### Search over share of Si replaced by Al for a target lattice parameter a in PtSi (Pnma)

The task was to find the share of Si replaced by Al at which the lattice parameter a of PtSi (Pnma) reached 5.5778 Å, within 0.0040 Å. This was determined with PET-OMAD-S calculations in UPET. The available runs covered 0, 6.25, 12.5 and 25 %, and nothing in between or beyond.

The search started at 6.25 %, which gave 5.5554 Å.

This was too low. With only one run, the direction was not yet known, so a second run was made at 25 %. It gave 5.5004 Å.

The last step went the wrong way, so the next run was at 0 %, on the other side. It gave 5.5772 Å.

This satisfied the target value, 5.5778 Å, within the tolerance. The search was stopped after three runs.